**Screening crystals that contain indium by minimum direct gap**

The task is to pick from 12 crystals that contain indium the one whose minimum direct gap is 4.361 eV, to within 0.200 eV. Each candidate in turn is calculated with HISS, using the unnamed plane-wave code. Earlier calculations give the mean nearest-neighbour distance of each candidate:

```
candidate   structure  mean nearest-neighbour distance (Å)
Al3InN4          Pmm2                                1.909
AlIn3N4         P-43m                                1.996
Al3InSb4         Pmm2                                2.677
AlGaIn2Se4      I-42m                                2.588
AlInAu2O4        R-3m                                2.038
MgGaInSe4         R3m                                2.503
InCuO2           R-3m                                1.917
GaInTe2        I4/mcm                                2.820
MgGaInO4          R3m                                1.972
AgInTe2         I-42d                                2.795
Sc2Ga2InN5       C2/m                                2.135
ScIn3N4         P-43m                                2.114
```

In crystals that contain indium, a larger mean nearest-neighbour distance tends to come with a smaller minimum direct gap. Earlier results show this, and it steers the next pick.

The first candidate is ScIn3N4. Its minimum direct gap comes out as 2.771 eV. The value is too low. Next comes InCuO2, whose mean nearest-neighbour distance is smaller, at 1.917 Å. It gives 3.693 eV. The result falls short of the target, so a smaller mean nearest-neighbour distance is needed. Al3InN4 has 1.909 Å and gives 4.268 eV. That matches the target of 4.361 eV. The search ends here.